**A search among crystals that contain rhenium for a crystal with a given formation energy**

Among 13 crystals that contain rhenium, we seek one whose formation energy equals −0.6444 eV/atom within 0.0300 eV/atom. The formation energy is computed with PBE+D3(BJ) in GPAW 26.7.0, for a single candidate per run. We begin from values obtained in earlier calculations. The mean nearest-neighbour distance of each candidate is shown below.

| candidate | structure | mean nearest-neighbour distance (Å) |
|---|---|---|
| ReSn3S8 | P-6m2 | 2.5523 |
| TiReTeS3 | P3m1 | 2.4554 |
| Re2TeS3 | P3m1 | 2.4428 |
| Re3S4Cl | P-1 | 2.3777 |
| Re2Se3S | P-3m1 | 2.4844 |
| Re2WMoTe8 | Pm | 2.6918 |
| VReTe2S2 | P-6m2 | 2.5347 |
| ReMo3Se7S | P3m1 | 2.5046 |
| NbReS4 | P-3m1 | 2.4225 |
| ReW3Se4S4 | P3m1 | 2.4564 |
| TiReMo2S8 | P3m1 | 2.3997 |
| V2ReWS8 | P-6m2 | 2.3696 |
| Hf3ReS8 | P-6m2 | 2.5122 |

For crystals that contain rhenium, earlier results indicate that the formation energy is mostly higher when the mean nearest-neighbour distance is larger. The next candidate is chosen with this in mind. The first candidate is ReSn3S8. Its formation energy comes out as −0.2661 eV/atom. The value exceeds the target. A candidate with a smaller mean nearest-neighbour distance is TiReTeS3 (2.4554 Å), and its result is −0.6575 eV/atom. That meets the target of −0.6444 eV/atom, so the search stops with this crystal.